Setting the minimum direct gap of Mg5Zn3O8 (R3m) through the biaxial strain in the (0001) plane

Which biaxial strain in the (0001) plane gives Mg5Zn3O8 (R3m) a minimum direct gap of 2.65 eV, within 0.01 eV? Runs with PBE+D3 in SIESTA settle the question. Relaxation of the crystal structures was done first, with PBEsol. Calculations are available only at the following settings: -2.25, -1.5, -0.75 and 0 %.

The search begins at 0 %, with a result of 2.59 eV.

A value that is too low at an extreme setting leaves one direction open. The search moves to −0.75 %, which gives 2.62 eV.

A straight line through the two latest runs gives about −1.50 %. Rounded to the nearest setting, −1.5 %, the run yields 2.65 eV.

The target of 2.65 eV is thus met within the tolerance, and the search stops here.